Screening films with (0001) faces that contain oxygen by ionisation energy

This memo tracks a search through 11 films with (0001) faces that contain oxygen for an ionisation energy of 5.63 eV, within 0.07 eV. Each candidate is run separately with PBEsol in the unnamed plane-wave code.

The mean nearest-neighbour distance for each candidate is already known from earlier calculations:

| candidate | crystal structure | film | mean nearest-neighbour distance (Å) |
|---|---|---|---|
| TiNiO3(0001) | R-3 | 9.0 Å | 1.869 |
| SnO2(0001) | P3_221 | 8.4 Å | 1.955 |
| MgNiO3(0001) | R-3 | 13.5 Å | 1.881 |
| MgTiO3(0001) | R-3 | 9.2 Å | 1.886 |
| SiO2(0001) | P3_221 | 5.4 Å | 1.575 |
| InCu3O2(0001) | R-3m | 13.0 Å | 1.926 |
| GaInO3(0001) | R-3 | 9.4 Å | 1.984 |
| TiZnO3(0001) | R-3 | 13.8 Å | 1.889 |
| In2O3(0001) | R-3c | 9.7 Å | 2.080 |
| La2O3(0001) | P-3m1 | 6.0 Å | 2.406 |
| LaOF(0001) | R-3m | 13.4 Å | 2.434 |

Earlier results for films with (0001) faces that contain oxygen show that a larger mean nearest-neighbour distance mostly goes with a lower ionisation energy. We use that to guide the choice.

Our first run is on MgNiO3(0001), which gives 7.07 eV. The result is above target, so a larger mean nearest-neighbour distance is called for. In2O3(0001) has 2.080 Å and comes out at 6.59 eV. Since the value is too high, we try La2O3(0001), which has a larger mean nearest-neighbour distance of 2.406 Å. Result: 5.62 eV. This crystal fits the requirement, which wraps up the search after three runs.